### Choice of a crystal among films that contain potassium by ionisation energy

Among 12 films that contain potassium, which one reaches an ionisation energy of 5.904 eV within 0.100 eV? PBEsol calculations in the unnamed code test one candidate at a time. From earlier calculations, the candidates have the following values of band gap:

| candidate | crystal structure | film | band gap (eV) |
|---|---|---|---|
| K4ZnP2(11-20) | R-3m | 13.9 Å | 0.5 |
| K2HfSb2S6(10-10) | P-3 | 11.7 Å | 1.5 |
| K2ZnCdBi2(11-20) | P-6m2 | 9.6 Å | 0.6 |
| KHgAs(11-20) | P6_3/mmc | 4.5 Å | 1.1 |
| K4IrO4(100) | I4/m | 11.7 Å | 0.2 |
| KF(110) | rock salt | 20.6 Å | 4.8 |
| K2Ge2Pb2O7(10-10) | P-3 | 15.0 Å | 2.5 |
| KNa2AsO4(100) | I-42m | 5.7 Å | 3.4 |
| KAgSb2S4(100) | C2 | 17.1 Å | 1.2 |
| K2O(110) | antifluorite | 6.7 Å | 1.0 |
| KAg2AsO4(100) | I-42m | 8.8 Å | 0.6 |
| KAuS(100) | Cmcm | 6.3 Å | 2.0 |

Earlier results for films that contain potassium show that those with a larger band gap mostly have a higher ionisation energy. This guides the choice among the candidates. The search starts with KAg2AsO4(100), which gives 5.259 eV. The value is too low. With a larger band gap of 1.2 eV, KAgSb2S4(100) is next and gives 4.911 eV. Against the rule of thumb, KAgSb2S4(100) moved the result away from the target. The band gap alone does not decide the outcome. To raise the result, a crystal with a larger band gap is taken: KAuS(100) (2.0 eV). Its result is 4.643 eV. This goes against the rule of thumb: the value for KAuS(100) lies further from the target. Other factors besides the band gap play a part. Since the value lies below the target, KNa2AsO4(100) is chosen next for its larger band gap of 3.4 eV. It yields 5.873 eV. The result lies within the tolerance, so this crystal is the one sought. The search took four runs.